### Matching a desired electron affinity across films that contain sulfur

The aim was to identify, among 9 films that contain sulfur, a crystal whose electron affinity is 3.36 eV to within 0.10 eV, with each candidate calculated in turn by r2SCAN+rVV10 in VASP. The geometries were taken from earlier relaxations performed with PBE. From earlier calculations, the band gap is available for all candidates. These values are listed below.

| candidate | crystal structure | film | band gap (eV) |
|---|---|---|---|
| Zn4TeSe2S(11-20) | P3m1 | 8.2 Å | 2.3 |
| GeSnS2(010) | Cm | 7.9 Å | 1.2 |
| Ti2SO3(100) | – | 9 Å, S at the surface | 0.4 |
| In2S3(0001) | R-3c | 11.9 Å | 1.2 |
| ZnAlInS4(11-20) | R3m | 9.9 Å | 1.7 |
| Ca3Se2S(11-20) | P-6m2 | 10.2 Å | 2.5 |
| MgS(10-10) | P6_3mc | 10.5 Å | 0.7 |
| Cd2SeS(11-20) | R3m | 8.6 Å | 1.9 |
| Sn3S2O4(100) | – | 7 Å, S at the surface | 0.6 |

The choice among the candidates is guided by earlier results for films that contain sulfur, in which a larger band gap mostly came with a smaller electron affinity. We began with ZnAlInS4(11-20), whose electron affinity comes out as 4.31 eV. Being too high, this led us to a candidate with a larger band gap, namely Zn4TeSe2S(11-20) (2.3 eV), for which the calculation gives 3.54 eV. A linear estimate from the last two results places the target near a band gap of 2.4 eV. The closest remaining candidate is Ca3Se2S(11-20), with 2.5 eV. It gives 2.33 eV. The search therefore concludes without finding a suitable crystal. According to the guiding rule and the values obtained so far, the band gap of the wanted crystal should lie between 2.3 eV and 2.5 eV, but every untried candidate lies outside this window. The nearest value, 3.54 eV, was found for Zn4TeSe2S(11-20).